The question is at which biaxial strain in the (010) plane the density of Ca2SnSb (Amm2) reaches 4.508 g/cm³, within 0.007 g/cm³. I answered it with PBEsol calculations in VASP 6.6.1. You can't pick an arbitrary value here. Runs are possible only at 0, +0.8, +1.6 and +2.4 %.

At 0 % the result is 4.604 g/cm³. At this point the result is too high. The physics helps here: stretching a crystal usually lowers its density. So +0.8 % is the sensible next step, and it returns 4.555 g/cm³.

From the last two results, a straight line hits the target at roughly +1.57 %. The nearest setting, +1.6 %, gives 4.506 g/cm³. That meets the target within the tolerance, and the search ends here.